**Screening crystals of space group R3m that contain oxygen for a given maximum zone-centre phonon frequency without LO shift**

The question is which of 8 crystals of space group R3m that contain oxygen has a maximum zone-centre phonon frequency without LO shift within 7.00 cm⁻¹ of 651.39 cm⁻¹. Calculations with PET-MAD-S 1.6+D3(BJ) in UPET 0.3.1 are made for one candidate after another. The volume per atom of each candidate is known from earlier calculations. The following table lists these values.

\begin{tabular}{lr}
\hline
candidate & volume per atom (Å³) \\
\hline
SrZrO3 & 14.2 \\
Al2O3 & 9.0 \\
InGaZnO4 & 11.5 \\
ScZnGaO4 & 11.2 \\
SrTiO3 & 11.8 \\
SrHfO3 & 13.8 \\
ZnAlGaO4 & 10.2 \\
ZnSnO3 & 11.7 \\
\hline
\end{tabular}

Earlier results for crystals of space group R3m that contain oxygen show that those with a larger volume per atom mostly have a lower maximum zone-centre phonon frequency without LO shift. This guides the choice of candidates.

The first candidate, ZnSnO3, gives 600.11 cm⁻¹.

A result that is too low calls for a smaller volume per atom. The candidate ScZnGaO4 has 11.2 Å³. It yields 674.28 cm⁻¹.

Line through the last two results: volume per atom ≈ 11.4 Å³. Nearest candidate left is InGaZnO4 at 11.5 Å³. It gives 652.71 cm⁻¹.

This crystal is therefore the one that was sought.